## Which of the crystals of space group P4_2/mmc has the wanted formation energy

The task: among 10 crystals of space group P4_2/mmc, find one with a formation energy of 0.05 eV/atom, within 0.01 eV/atom. Each candidate is calculated in turn with r2SCAN in VASP.

We start from earlier calculations. They give the following mean nearest-neighbour distance for the candidates.

```json
[
  {"candidate": "MnAlCo2", "mean nearest-neighbour distance (Å)": 2.453},
  {"candidate": "GaAuPd2", "mean nearest-neighbour distance (Å)": 2.657},
  {"candidate": "LiAg2Sn", "mean nearest-neighbour distance (Å)": 2.794},
  {"candidate": "InAuPd2", "mean nearest-neighbour distance (Å)": 2.785},
  {"candidate": "MnPtBi", "mean nearest-neighbour distance (Å)": 2.792},
  {"candidate": "TlAuPd2", "mean nearest-neighbour distance (Å)": 2.830},
  {"candidate": "PbS", "mean nearest-neighbour distance (Å)": 2.832},
  {"candidate": "KSrZrNbO6", "mean nearest-neighbour distance (Å)": 2.175},
  {"candidate": "AgSbTe2", "mean nearest-neighbour distance (Å)": 2.972},
  {"candidate": "MnPtSb", "mean nearest-neighbour distance (Å)": 2.718}
]
```

For crystals of space group P4_2/mmc, earlier results help. When the mean nearest-neighbour distance is larger, the formation energy is mostly higher as well. The choice follows this trend. For KSrZrNbO6, the first candidate, the calculation gives -3.23 eV/atom. Below target, so the search turns to a larger mean nearest-neighbour distance. AgSbTe2 has 2.972 Å and gives 0.05 eV/atom. The result matches 0.05 eV/atom within the tolerance. The search among the crystals stops here.